Which of the films with (100) faces that contain oxygen has the wanted electron affinity

Which of 12 films with (100) faces that contain oxygen has an electron affinity of 2.82 eV, within 0.20 eV? The electron affinity is calculated with PBEsol in GPAW, one candidate at a time. The atomic positions and cells come from an earlier relaxation with PBE. The band gap of every candidate is known from previous calculations. Here they are.

| candidate | crystal structure | film | band gap (eV) |
|---|---|---|---|
| HfTiO4(100) | P-42_1m | 9.5 Å | 2.832 |
| Si2SO3(100) | – | 8 Å, S at the surface | 0.701 |
| CsClO3(100) | Pmn2_1 | 13.1 Å | 5.244 |
| TiO2(100) | C2/m | 11.7 Å | 2.791 |
| Ti2SO3(100) | – | 9 Å, S at the surface | 0.173 |
| TiSiO4(100) | Cmmm | 6.3 Å | 2.959 |
| AlGaO3(100) | C2/m | 5.9 Å | 2.938 |
| ZrHfO4(100) | I-4m2 | 4.0 Å | 4.417 |
| GeSnO4(100) | Cmmm | 9.8 Å | 0.510 |
| YTaO4(100) | I-4m2 | 4.0 Å | 4.308 |
| Ga2O3(100) | C2/m | 6.1 Å | 1.985 |
| TiSnO4(100) | Cmmm | 10.0 Å | 0.815 |

Earlier results for films with (100) faces that contain oxygen show a pattern. Those with a larger band gap mostly have a smaller electron affinity. That helps steer the search.

1. First up is CsClO3(100), with a result of 1.01 eV.
2. The result is too low. The next pick is TiSiO4(100), with a smaller band gap of 2.959 eV. It returns 4.84 eV.
3. Following a straight line through the last two points leads to a band gap of about 4.164 eV. Among the remaining crystals, YTaO4(100) is closest, at 4.308 eV. It yields 2.75 eV.

The result falls within the tolerance. This is the crystal the search set out to find.